For NbWSi2Ge2 (C2/m), we want a work function of 4.317 eV (within 0.005 eV) and ask which thickness of a film with (100) faces gives it. Calculations with r2SCAN in GPAW 26.7.0 were used to find out. Only the settings 4.1, 8.1, 12.2 and 16.3 Å were possible for the runs.

The first run, at 8.1 Å, gives 4.333 eV. This is too high, and one run cannot tell us which way to go, so we tried 12.2 Å next. It gives 4.314 eV. This meets the target of 4.317 eV within the tolerance, which ends the search.